Using RPBE in SIESTA, we calculate the effective hole mass of 11 crystals that contain tin one at a time until one lies within 0.080 mₑ of 1.619 mₑ. The following table gives the band gap of the candidates, taken from earlier calculations.

```
candidate     structure  band gap (eV)
SnSiO4           C222_1          2.667
Hf2Sn3O10          R-3m          0.678
WSnO5            Pmn2_1          1.171
Si2GeSnO8          Pmmm          1.197
SiSn3C4           P-43m          1.653
ZrSn3S8            R-3m          0.659
HfTi2SnO8          Imm2          1.617
TiSi2SnO8          Pmmm          1.153
NaSnP            P6_3mc          0.608
HfSi2SnO8          Immm          1.824
ZnCd3Sn2Se5S       P3m1          0.564
```

The search is guided by earlier results for crystals that contain tin: where the band gap is larger, the effective hole mass is mostly larger too.

The first candidate is TiSi2SnO8. Its effective hole mass comes out as 1.935 mₑ. Since the value is above the target, the next choice is Hf2Sn3O10, whose band gap is smaller at 0.678 eV. The result is 1.610 mₑ. This crystal meets the target of 1.619 mₑ, and the search stops here.